Which of the point defects in crystals that contain copper has the change in volume per atom we want?

Which of these 9 point defects in crystals that contain copper has a change in volume per atom of -0.525 %, within 0.100 %? We calculate the change in volume per atom for one candidate at a time, using WC in SIESTA. The table below lists the distance to the site's neighbours for each candidate, taken from earlier calculations.

| candidate | crystal structure | defect | mean distance to neighbours (Å) |
|---|---|---|---|
| Ba2CuSeO2 | P4/mmm | Cl-doped, cell of 24 atoms | 2.2148 |
| Cu2PbO2 | C2/c | 25% Zn | 1.9201 |
| ZnCu2GeSe2S2 | Pmn2_1 | 12.5% I | 2.6997 |
| InCuTe2 | I-42d | 25% Bi | 2.7608 |
| ZnCu2GeS4 | I-42m | 12.5% Cl | 2.5203 |
| GaInCu2Se4 | I-4 | Ge-doped, cell of 32 atoms | 2.5870 |
| Cu2O | Pn-3m | N-doped, cell of 24 atoms | 1.7983 |
| Co3Ni2Cu | P-3m1 | 16.7% Fe | 2.4777 |
| Cu3Sn | P6_3/mmc | 25% Pb | 2.7912 |

Earlier results for point defects in crystals that contain copper show that those with a larger distance to the site's neighbours mostly have a larger change in volume per atom. We use this to guide our choice.

We begin with Ge-doped GaInCu2Se4, and the result is 0.969 %. The value is above the target. We move to a smaller distance to the site's neighbours and pick Cl-doped Ba2CuSeO2, with 2.2148 Å, which gives 3.526 %. Here the rule of thumb fails, since Cl-doped Ba2CuSeO2 gives a value further from the target. The distance to the site's neighbours is not all that matters, so we keep searching. Since the result is too high, the next candidate should have a smaller distance to the site's neighbours. We take N-doped Cu2O (1.7983 Å) and get -0.563 %. This crystal matches the target of -0.525 %, so we are done after three runs.